We seek the biaxial strain in the (001) plane that brings the mean nearest-neighbour distance of Ag2HgI4 (I-4) to 2.8222 Å. The tolerance is 0.0005 Å. Calculations use GFN1-xTB in tblite. Calculations are available only at -1.2, 0, +1.2 and +2.4 %.

The first run, at 0 %, gives 2.8260 Å. Because stretching a crystal usually moves its atoms apart, a result that is too high points to -1.2 %. That setting gives 2.8225 Å. The tolerance is met, and the search ends here.